# TiSi3C4 (P-4m2): setting the mean nearest-neighbour distance by way of the strain along [001] under uniaxial stress

Here the task is to find which strain along [001] under uniaxial stress gives TiSi3C4 (P-4m2) a mean nearest-neighbour distance of 1.903 Å, within 0.001 Å, and PBEsol calculations in Quantum ESPRESSO 7.5 do the work. Keep in mind, though, that runs are possible at -1.2, 0, +1.2 and +2.4 % and nowhere in between.

The first run is at 0 %, and it comes out at 1.906 Å.

What we have so far is too high. Physics helps here: stretching a crystal usually moves its atoms apart. Following that, the next setting is -1.2 %, and it gives 1.903 Å. This lands close enough to 1.903 Å, so we are done after two runs.